Biaxial strain in the (001) plane needed for a target band gap of BP (zinc blende)

Task: set the biaxial strain in the (001) plane so that the band gap of BP (zinc blende) is 2.455 eV, within 0.020 eV. Method: PBE0@PBE. Program: GPAW 26.7.0. The crystal structures were relaxed beforehand with PBE, a different method. The available settings are 0, +0.8, +1.6 and +2.4 %. No other setting can be run.

Run 1 is at +2.4 %. It gives 2.140 eV. The first run used a setting at one end of the range. Its value was too low. Only settings on one side remain. The next run uses +1.6 %. It gives 2.296 eV. Drawing a straight line through the last two results points to about +0.78 %. The next run is at +0.8 %, the nearest possible. It gives 2.457 eV. This matches 2.455 eV within the tolerance. The search stops after three runs.